**Adjusting biaxial strain in the (100) plane to reach a chosen band gap in TaVO5 (Pmn2_1)**

For TaVO5 (Pmn2_1), I searched for the biaxial strain in the (100) plane that brings the band gap to 1.731 eV ± 0.008 eV. All runs used PBE in VASP 6.6.1. The available settings are limited to -3, -1.5, 0, +1.5 and +3 %, and I have no runs at any other value.

At 0 %, the first result was 1.687 eV. The value is below the target. To find the direction, I tried +3 %, which gave 1.793 eV. A straight line through the last two runs reaches the target at about +1.2 %. The nearest available setting is +1.5 %, which gave 1.733 eV. The result lies within the tolerance of the target, so no further runs are needed.